**Dependence of the mean nearest-neighbour distance of Si3Ge2Sn (P3m1) on strain along [0001] under uniaxial stress**

At what strain along [0001] under uniaxial stress does Si3Ge2Sn (P3m1) have a mean nearest-neighbour distance of 2.467 Å, within 0.001 Å? Calculations with GFN1-xTB in tblite answer this. Runs exist for -1, -0.5, 0, +0.5 and +1 % only.

The first run, at 0 %, gives 2.460 Å. It is known that stretching a crystal usually moves its atoms apart. With the current value too low, the next run uses +1 % and yields 2.467 Å. Here the result is close enough to 2.467 Å to fall within the tolerance, which ends the search.